Here we search among crystals. There are 14 crystals of four elements to choose from. We want a mean nearest-neighbour distance of 2.7228 Å (within 0.0300 Å). Each calculation uses MACE with MACE-MPA-0 and covers one candidate. The mean atomic mass needs no new calculation. Here are the known values for all candidates.

| candidate | structure | mean atomic mass (u) |
|---|---|---|
| NaLuTi2O6 | Amm2 | 39 |
| Cr4CdFeS8 | F-43m | 45 |
| TiNbCN | P4mm | 42 |
| CaGeCO | P3m1 | 35 |
| CrMo2CN2 | Imm2 | 47 |
| BaFeCoAs2 | I-4m2 | 80 |
| Ge2Pb2Te3Se | Pmmm | 128 |
| K2LiOs2O6 | R-3 | 51 |
| Cd2HgSeS2 | P3m1 | 95 |
| La2VCuO6 | P4/mmm | 49 |
| Cu2AgAuSn2 | P4/mmm | 112 |
| Ca2NbBiO6 | P4/mmm | 48 |
| Sc2GaInS6 | P-6m2 | 47 |
| LaScIn2O6 | P-6m2 | 51 |

In earlier results for crystals of four elements, mean atomic mass and mean nearest-neighbour distance mostly rise together. So we pick candidates by their mean atomic mass.

We begin with Ge2Pb2Te3Se. Its calculated mean nearest-neighbour distance is 3.0812 Å. Too high, so the next pick has a lower mean atomic mass. That is Cd2HgSeS2, at 95 u, and it comes out at 2.6105 Å. A linear estimate from the last two results points to a mean atomic mass near 103 u. The closest remaining candidate is Cu2AgAuSn2, with 112 u. Its result is 2.7337 Å. This crystal is the one we were looking for.